Target: a band gap of 2.553 eV for ZnO (P4_2/mnm), within 0.010 eV. Setting varied: biaxial strain in the (001) plane. Method: HSE06@PBE in GPAW. The structures used here were first relaxed with PBEsol. The tabulated values were then calculated on those fixed structures. For this question, the choice is limited to 0, +1, +2 and +3 %, since those are the only settings at which runs are possible.

Starting at 0 %, we obtain 2.583 eV. Starting from an extreme setting, the first result was too high. Settings on that side are exhausted by definition, so we move inward to +1 %. The result there is 2.527 eV. This search finds no acceptable setting. The results for the adjacent settings 0 % and +1 % lie on either side of 2.553 eV, and both fall outside the tolerance. +1 % is closer, with 2.527 eV. By linear interpolation, the target corresponds to roughly +0.5 %.